### Search over share of Rb replaced by Li for a specified maximum zone-centre vibration frequency of RbI (rock salt)

This entry records a search for the share of Rb replaced by Li at which RbI (rock salt) has a maximum zone-centre vibration frequency of 123.3 cm⁻¹, to within 5.0 cm⁻¹. All runs use PBEsol in VASP. Only the settings 0, 25, 50, 75 and 100 % were available for the calculations.

The series began at 25 %, with a result of 96.7 cm⁻¹.

As the value is too low and the direction is not yet known, a second point was calculated at 50 %. The result was 123.2 cm⁻¹.

The target is thus met within the tolerance, and the search concludes.